**A prescribed volume per atom for Nb2SiC (Pmmn) and the pressure required to reach it**

The aim is to find the pressure that brings the volume per atom of Nb2SiC (Pmmn) to 13.4 Å³, within 0.1 Å³. This is done by a sequence of calculations with PBE in GPAW. The settings open to calculation are restricted to 0, 3, 6 and 12 GPa.

A first calculation is made at 0 GPa, giving 14.2 Å³. Because the current result is too high and pressure lowers the volume per atom, the search proceeds to 3 GPa. The value found there is 14.0 Å³. From a straight line through the two most recent results, the target is expected at about 12.0 GPa. At 12 GPa, the closest setting available, 13.4 Å³ is obtained. This is within the tolerance, and the search ends.